This part of the report searches for the strain along [0001] under uniaxial stress that gives LiAlO2 (R-3m) a density of 3.48 g/cm³, within 0.01 g/cm³, based on calculations with PBEsol in Quantum ESPRESSO. Only the settings -4.5, -3, -1.5 and 0 % were available for the runs.

A first run was made at -4.5 % and gave 3.53 g/cm³. Physics gives a clear hint here: stretching a crystal usually lowers its density. With the value too high, the next setting to try was -1.5 %, and it produced 3.44 g/cm³.

According to a straight line through the last two points, the target lies at about -2.8 %. The nearest setting that can be used is -3 %, which gives 3.48 g/cm³. This value is sufficiently close to the target, and so no further runs were needed.

The table below lists all of the runs described above, in the order in which they were carried out.

| strain (%) | density (g/cm³) |
|---|---|
| -4.5 | 3.53 |
| -1.5 | 3.44 |
| -3 | 3.48 |